**Screening crystals of 5 elements for a target formation energy**

Calculations with PBE in VASP 6.6.1 are used to identify which of 13 crystals of 5 elements has a formation energy of −2.389 eV/atom, within 0.100 eV/atom. The candidates are treated one at a time. The table below gives, for each candidate, the volume per atom from earlier calculations.

```
candidate       structure  volume per atom (Å³)
BaCaLiMgZn2            Pm                26.019
AlGa3In4Sb4As4        R3m                29.832
Al2GaInAsP3          Amm2                22.754
CsKAgSbCl6          F-43m                31.176
CdHg3Te2SeS            Cm                32.553
Al3InSb2AsP          Pmm2                27.359
BaSrHfNbO6         P4/nmm                14.058
SrHfTiPbO6            I-4                13.181
Zn4CdTe2Se2S           Cm                26.315
AlGa2In3As3P3        P31m                25.041
SrScTaZnO6          F-43m                12.681
Y4Sc2InBN8             Pm                14.171
Tl2SnPbICl5          Pmmm                38.470
```

Earlier results for crystals of 5 elements show that those with a larger volume per atom mostly have a higher formation energy. This guides the choice of candidates.

Starting with Y4Sc2InBN8, the calculation gives a formation energy of −1.286 eV/atom. This is too high, so a crystal with a smaller volume per atom is taken next: SrScTaZnO6, whose volume per atom is 12.681 Å³. It gives −2.372 eV/atom. The search is complete, since this crystal meets the target, −2.389 eV/atom.